Which share of In replaced by Cd gives In4Sb3As (Amm2) the desired lattice parameter a

The goal is a lattice parameter a of 4.637 Å for In4Sb3As (Amm2), within 0.002 Å. We vary the share of In replaced by Cd and calculate with PBE in CP2K. Calculations are available only at 0, 6.25, 12.5 and 25 %.

At 12.5 %, the result is 4.621 Å.

The result is too low. To find the direction, we run at 6.25 % and obtain 4.628 Å.

Still short of the target. A run further on, at 0 %, yields 4.636 Å.

This value is close enough to 4.637 Å. The search is complete after three runs.

The table below lists all runs in the order in which they were made.

\begin{tabular}{lr}
\hline
share replaced (\%) & a (Å) \\
\hline
12.5 & 4.621 \\
6.25 & 4.628 \\
0 & 4.636 \\
\hline
\end{tabular}